The task was to find the strain along [100] under uniaxial stress at which the density of ZrI4 (P2/c) reached 4.934 g/cm³, within 0.005 g/cm³. This was determined with PBE+D3(BJ) calculations in VASP. The available runs covered -2.4, -1.2, 0, +1.2 and +2.4 %, and nothing in between or beyond.

A first calculation at −1.2 % returned 5.022 g/cm³. Because stretching a crystal usually lowers its density, and because the value so far was too high, the search continued with 0 %. This run gave 4.996 g/cm³.

A linear estimate from the last two results put the target at about +2.9 %. The run was made at +2.4 %, the closest setting, and gave 4.936 g/cm³. The tolerance was met, and the search ended here.

The runs described above are listed below in the order in which they were carried out.

| strain (%) | density (g/cm³) |
|---|---|
| −1.2 | 5.022 |
| 0 | 4.996 |
| 2.4 | 4.936 |